We search 12 films that contain silicon for an electron affinity of 3.396 eV, allowing 0.040 eV. The candidates are calculated one after another with PBE, using VASP. Before these calculations, the structures had been relaxed with r2SCAN. From earlier calculations we know the band gap of each candidate. These values are collected below.

| candidate | crystal structure | film | band gap (eV) |
|---|---|---|---|
| Si3Ge2Sn(11-20) | P3m1 | 6.0 Å, H-capped | 1.482 |
| Y2Si2O7(010) | P2_1/c | 16.2 Å | 4.240 |
| Si5Sn(010) | Imm2 | 11.9 Å, H-capped | 0.620 |
| SiSn(10-10) | wurtzite | 3.7 Å, H-capped | 1.473 |
| Si2Ge2H(0001) | – | 13 Å, H-capped, H at the surface | 0.712 |
| ZrSiO4(110) | I4_1/amd | 4.7 Å | 3.901 |
| Si2Ge2Cl(0001) | – | 13 Å, H-capped, Cl at the surface | 0.517 |
| SiGe(10-10) | P6_3mc | 10.2 Å, H-capped | 0.721 |
| Si5Ge(100) | Imm2 | 7.8 Å, H-capped | 1.186 |
| Si2Ge3Sn(100) | I-4m2 | 6.1 Å, H-capped | 1.022 |
| SiGe5(100) | I-4m2 | 6.0 Å, H-capped | 1.401 |
| SiO2(110) | C222_1 | 4.3 Å | 5.630 |

The choice is guided by earlier results for films that contain silicon, in which a larger band gap mostly comes with a smaller electron affinity.

1. For the first candidate, Y2Si2O7(010), the calculation gives 2.167 eV.
2. To bring the value up, we pick a crystal whose band gap is smaller: SiSn(10-10), at 1.473 eV. The result is 3.407 eV.

This crystal meets the target of 3.396 eV within the tolerance, so it is the one we wanted.